We have 15 crystals that contain carbon. We want one whose shear modulus is 27 GPa, give or take 6 GPa. Candidates are calculated one by one with PET-OMAD-S in UPET 0.3.1. Each candidate's formation energy is already known from earlier work. Here they are.

```
candidate,structure,formation energy (eV/atom)
HfTiC,R3m,-0.685
Hf2TaC2N,P3m1,-1.205
Ta3Mo3C4N2,P2,-0.587
Ge3Sn5C2,I-4m2,0.480
TaNb3C2N2,I4/mmm,-0.910
NbWC,P3m1,-0.326
AlMo3C2,P6_3/mmc,-0.127
Si2Ge2PbC,Cm,0.312
Hf2NbC3,I4/mmm,-0.910
Ge3C,Pmn2_1,0.398
SnPb2C,P3m1,0.800
ZrHfCN,P4/mmm,-1.521
Hf2TiCN2,P3m1,-1.660
NbSiC2,R3m,0.106
Mo3P2C,R32,-0.411
```

Earlier results for crystals that contain carbon show a pattern. Those with a higher formation energy mostly have a lower shear modulus. This guides our choice. The first candidate is HfTiC. Its shear modulus comes out at 61 GPa. This is above the target. Next comes NbWC, whose formation energy is higher: -0.326 eV/atom. It gives 97 GPa. So NbWC moved us away from the target. The rule of thumb fails here, and the formation energy is not the whole story. The search goes on. A higher formation energy should bring the value down. So we try Ge3Sn5C2, at 0.480 eV/atom. The result is 30 GPa. So this crystal is the one sought. We stop here.